Using LAMMPS 22 Jul 2025 with Stillinger-Weber, I searched for the strain along [010] under uniaxial stress at which the density of ZnHgS2 (Cm) comes to 6.179 g/cm³, within 0.006 g/cm³. Calculations were possible at -3, -1.5, 0, +1.5 and +3 %, and at no other settings.

Starting at 0 % gives 6.117 g/cm³. Stretching a crystal usually lowers its density. Given that the value is too low, -3 % is the sensible next setting, and it gives 6.180 g/cm³.

That is within the tolerance, so the search stops here. An interpolation between runs puts exactly 6.179 g/cm³ at about -2.95 %.